**Finding a crystal with a target band gap among crystals that contain gallium**

Suppose we need a band gap of 1.12 eV, within 0.10 eV, and have 11 crystals that contain gallium to choose from. Using PBE in CP2K, we calculate the band gap of one candidate after another. All structures had first been relaxed with a separate method, r2SCAN.

Here are the candidates with their known mean atomic mass:

```
candidate,mean atomic mass (u)
Ba3Sr3GaBiO2 (P-4m2),99
Sc2Al3GaN6 (Amm2),27
Sc2GaN3 (Cmc2_1),34
ScGa3O6 (R3),35
GaB2PN2 (P3m1),25
GaInAg2Se4 (I-4),90
Al3Ga5N8 (P3m1),34
AlGaInSb2As (Pm),88
GaInO3 (P6_3/mmc),47
AlGaInAs3 (Pm),73
Al3Ga4As7 (Cm),63
```

Earlier results show a rule for crystals that contain gallium: if the mean atomic mass is higher, the band gap is mostly smaller. The choice follows this rule.

Starting with AlGaInAs3, we get a band gap of 0.44 eV. Too low. We pick a crystal with a lower mean atomic mass, Al3Ga4As7 (63 u), and get 1.04 eV. This is the crystal we were looking for.